For Al3Ni2 (P-3m1) we search for the strain along [0001] under uniaxial stress that gives a c-axis Drude plasma energy of 4.439 eV within 0.007 eV. Each run is a PBEsol calculation in VASP 6.6.1. Runs are possible only at 0, +1, +2 and +3 %.

The first run, at 0 %, gives 4.615 eV.

With the first run at an end of the range and its value too high, there is just one side left to search. Next in line is +2 %, giving 4.441 eV. This is within the tolerance, and the search is complete after two runs.